Among 10 crystals that contain carbon, one with a volume per atom of 8.80 Å³ within 0.30 Å³ is sought. PBE calculations in the unnamed plane-wave code, one candidate at a time. Each candidate with its mean atomic mass, known beforehand:

| candidate | structure | mean atomic mass (u) |
|---|---|---|
| Ti2C5 | P6/mmm | 22.3 |
| Hf4C3 | P6/mmm | 107.1 |
| Al3C | P6/mmm | 23.2 |
| Si5C | P4/mmm | 25.4 |
| NaC3 | P6/mmm | 14.8 |
| Si4C | Im-3m | 24.9 |
| B3C2 | P-6m2 | 11.3 |
| SiC3 | P4/mmm | 16.0 |
| B2C | P4/mmm | 11.2 |
| NaC3 | Cmcm | 14.8 |

Among crystals that contain carbon, those with a higher mean atomic mass have mostly had a larger volume per atom in earlier results, which guides the search.

1. Starting with Al3C: volume per atom 16.22 Å³.
2. Above the target, so a lower mean atomic mass is tried next. B2C, at 11.2 u, gives 6.98 Å³.
3. Since the result falls short, the next pick has a higher mean atomic mass: SiC3 at 16.0 u, yielding 10.88 Å³.
4. The value is above the target, so the next candidate has a lower mean atomic mass. This is NaC3 (P6/mmm) (14.8 u), which gives 10.28 Å³.
5. The result is too high, which points to a lower mean atomic mass. The next candidate is therefore B3C2, with a mean atomic mass of 11.3 u, and it gives 9.57 Å³.

Search ended without a match after five runs. The results so far and the search rule place the wanted mean atomic mass between 11.2 u and 11.3 u, but no untried candidate falls in that range. Closest result: B3C2, with 9.57 Å³.